The goal is a maximum atomic spin moment of 1.085 μB, within 0.020 μB. There are 10 crystals that contain hafnium to choose from, and each is calculated with PBE+D3(BJ) in VASP 6.6.1 only when needed.

For each candidate, the volume per atom was obtained in earlier calculations. The values are collected here.

```
candidate          volume per atom (Å³)
HfVS4 (P-3m1)                      18.9
ZrHfTaVTe8 (P2/m)                  26.5
ZrHfVTe6 (Cm)                      27.1
Hf3V2Te10 (P-3m1)                  26.5
HfVSe3S (P3m1)                     21.0
HfVS4 (P2/c)                       18.9
ZrHfV2S8 (P2/m)                    18.8
HfVPtSe6 (P3m1)                    21.4
HfVCl8 (P2)                        25.6
HfNbVS6 (P3m1)                     18.7
```

For crystals that contain hafnium, the volume per atom and the maximum atomic spin moment mostly rise together in earlier results, with a larger volume per atom going with a larger maximum atomic spin moment. The choice below follows this.

1. The first candidate is HfVPtSe6, with a maximum atomic spin moment of 1.400 μB.
2. Too high. A smaller volume per atom is needed, so HfNbVS6 (18.7 Å³) is next, giving 1.081 μB.

Since the result lies within the tolerance, the search is over and this crystal is the one sought.